We search 11 films with (001) faces for a net spin moment per atom of 1.126 μB, within 0.050 μB, running PBEsol in SIESTA 5.4.2 on a single candidate at each step. Earlier calculations give the density of states near the Fermi level of each candidate, as listed below.

```
candidate       crystal structure                     film  DOS within 0.2 eV of the Fermi level (states/eV per atom)
Co2Pd(001)                      –  12 Å, Co at the surface                                                        1.2
Fe2MoB4(001)                 Immm                   18.8 Å                                                        0.5
Ni2PdPt(001)                    –   9 Å, Pt at the surface                                                        1.5
MoO2(001)                P4_2/mnm                    7.9 Å                                                        0.5
Mn2Co4Pd3(001)                  –  12 Å, Mn at the surface                                                        0.9
CoRh(001)                    C2/m                   12.9 Å                                                        1.6
Cr3SbP2(001)                    –   9 Å, Sb at the surface                                                        0.7
MnSi(001)                   P2_13                    8.9 Å                                                        0.6
CoPt(001)                    P2/m                   19.4 Å                                                        1.1
HfVSe4(001)                P2_1/c                   11.9 Å                                                        0.4
CoCuAg(001)                     –  11 Å, Ag at the surface                                                        0.8
```

For films with (001) faces, earlier results indicate that the density of states near the Fermi level and the net spin moment per atom mostly rise together. The search therefore picks candidates by their density of states near the Fermi level.

A calculation on Fe2MoB4(001) opens the search and returns 0.289 μB. Too low, so we turn to CoPt(001), whose density of states near the Fermi level of 1.1 states/eV per atom is higher. It gives 1.100 μB. This meets the target of 1.126 μB, and the search stops after two runs.